The formation energy of crystals that contain tantalum: a screening

Calculations with PBE in Quantum ESPRESSO 7.5, one candidate at a time, should find which of 12 crystals that contain tantalum has a formation energy of -2.5277 eV/atom within 0.1000 eV/atom. Each candidate comes with a known mean atomic mass, as listed below:

| candidate | structure | mean atomic mass (u) |
|---|---|---|
| TaCrN2 | P-6 | 65.24 |
| TaW3Si8 | Pmmm | 79.76 |
| CsLiTa2O6 | R3m | 59.77 |
| Ti2TaVO8 | Immm | 37.97 |
| TaPO | P2_1/c | 75.97 |
| LiTaO3 | Pnma | 47.18 |
| TaNb2N3 | Amm2 | 68.13 |
| TaNbSi | P3m1 | 100.65 |
| TaNbBi2 | C2 | 172.95 |
| TiTa4NbC6 | Cm | 78.05 |
| TiTaNi4 | F-43m | 77.26 |
| ZrTaN2 | P4/mmm | 75.05 |

Earlier results for crystals that contain tantalum show that those with a higher mean atomic mass mostly have a higher formation energy, and this guides the choice of the next candidate.

For TaNbBi2, the first candidate, the calculated formation energy is 0.4374 eV/atom.

The result lies above the target. We therefore turn to TiTaNi4, whose mean atomic mass of 77.26 u is lower, and obtain -0.2972 eV/atom.

A lower mean atomic mass should bring the value down, so we try Ti2TaVO8 (37.97 u) and find -2.8134 eV/atom.

Joining the last two results by a straight line, we expect the target at a mean atomic mass of about 42.43 u. LiTaO3, at 47.18 u, lies nearest and gives -2.6056 eV/atom.

With this result, the search has found the crystal it needs.